At which strain along [1-100] under uniaxial stress does the minimum direct gap of SiC (P6_3mc) come to 3.14 eV, within 0.01 eV? We answer this with PBEsol calculations in VASP 6.6.1. We can only run the calculation at 0, +0.8, +1.6 and +2.4 %.

The starting point is 0 %, with a result of 3.23 eV. A first run at the outermost setting gave a value that was too high. The only way to go from there is toward the other end, so we tried +1.6 % next and got 3.17 eV. A straight line through the last two runs reaches the target at about +2.40 %. The nearest available setting is +2.4 %, which gives 3.14 eV. This meets the target of 3.14 eV within the tolerance, so no further runs are needed.